Screening crystals that contain arsenic for a target mean nearest-neighbour distance

Which of 9 crystals that contain arsenic has a mean nearest-neighbour distance of 2.9140 Å within 0.0400 Å? Candidates calculated in turn with PET-OMat-S+D3(BJ) using UPET.

Mean atomic mass of each candidate, already known:

```
candidate   structure  mean atomic mass (u)
BAs          wurtzite                 42.87
AlAsO4            I-4                 27.65
Ga5As4P            Cm                 67.93
Bi4AsTe4Cl       C2/m                145.67
Ga3AlAs4        I-42m                 66.98
Ga6As5P            Cm                 68.66
K5Sr2As3       I4/mmm                 59.55
SrPbAsI          Pmm2                124.16
GaInAs2          P3m1                 83.60
```

Earlier results for crystals that contain arsenic show that a higher mean atomic mass mostly goes with a larger mean nearest-neighbour distance. This guides the choice of candidates here.

1. Run 1, AlAsO4: mean nearest-neighbour distance 1.7150 Å.
2. To bring the result up, SrPbAsI is calculated next, with a higher mean atomic mass of 124.16 u. It gives 2.9392 Å.

This is the crystal sought. Search closed.